We look for the pressure that gives GeBiSbSe4 (I-4m2) a lattice parameter c of 11.197 Å, to within 0.020 Å. Each run is an LDA calculation in CP2K 2026.2. Each run must use one of the listed settings. These are 0, 1.5, 3, 4.5 and 6 GPa.

The search begins at 1.5 GPa, with a result of 11.091 Å.

Our value is too low. Because pressure usually shortens the lattice parameters, the search moves toward 0 GPa. That run gives 11.197 Å.

This is within the tolerance. The search ends.